We searched for the thickness of a film with (001) faces that gave CsBr (rock salt) an electron affinity of 1.245 eV, within 0.009 eV. The calculations used revPBE+D3(BJ) in Quantum ESPRESSO 7.5. The geometries came from an earlier relaxation with PBEsol. The answer had to come from runs at 3.6, 7.2, 10.8 and 14.4 Å. Those were the only settings allowed.

At 7.2 Å, the first run gave 1.107 eV.
This was too low. With one run only, the direction was unknown. A run at 10.8 Å gave 1.097 eV.
The direction was wrong. We tried 3.6 Å instead, on the opposite side. The value was 1.243 eV.
The target was 1.245 eV, and this result fell within the tolerance. The search ended.